The goal is to find, among 8 crystals that contain strontium, one with an effective electron mass of 0.819 mₑ to within 0.010 mₑ. We compute the effective electron mass candidate by candidate, using PBEsol+U in SIESTA 5.4.2. Just so it's clear where the structures come from, they had been relaxed with r2SCAN beforehand, not with the method used for these values.

The table below lists the band gap of each candidate, known from earlier calculations.

```
candidate           band gap (eV)
Ba2SrTi3O9 (Amm2)             2.3
Sr3Mn2O8 (R-3m)               1.6
BaSrZr2O6 (P4/mmm)            3.1
SrTi3Pb2O9 (Amm2)             2.4
BaSrTi2O6 (P4/mmm)            2.0
BaSrHf2O6 (P4/mmm)            3.5
SrCa2Ti3O9 (Amm2)             2.4
BaSr2Ti3O9 (P-3m1)            2.1
```

So for crystals that contain strontium, earlier results say the band gap and the effective electron mass mostly move in opposite directions. A larger band gap tends to mean a smaller effective electron mass, and we pick on that basis.

1. The search opens with BaSrHf2O6, with an effective electron mass of 0.450 mₑ.
2. The result lies below the target. The next candidate therefore has a smaller band gap, namely BaSrZr2O6 at 3.1 eV, and gives 0.476 mₑ.
3. This undershoots. The search turns to SrTi3Pb2O9, whose band gap is smaller at 2.4 eV. The result is 0.813 mₑ.

This is the crystal that meets 0.819 mₑ, and we stop.